For TiGeO4 (Cmmm), we search for the biaxial strain in the (100) plane that gives a density of 5.07 g/cm³, within 0.02 g/cm³. Each run uses PW91 in GPAW. The workflow accepts only -2, -1, 0, +1 and +2 % as settings, so the answer has to come from this list.

At 0 %, the first calculation yields 4.99 g/cm³. With the value too low, we turn to -2 %, because stretching a crystal usually lowers its density. This run gives 5.16 g/cm³. A straight line through the last two points meets the target at roughly -0.9 %. At -1 %, the nearest setting, we get 5.07 g/cm³. That is close enough to the target of 5.07 g/cm³, and the search ends.